PBEsol calculations in VASP 6.6.1 are used to find the biaxial strain in the (001) plane that gives W3Mo5N8 (Cm) an in-plane stress of -7.120 GPa. A result within 1.000 GPa counts as a match. Runs are available only at -2, -1, +1 and +2 %.

Starting at +1 % gives a value of 5.239 GPa. The last result was too high. The choice of the next setting follows from the fact that more stretching needs more tensile stress. That setting is -1 %. It yields -6.792 GPa. This lies close enough to the target of -7.120 GPa. The search stops after two runs.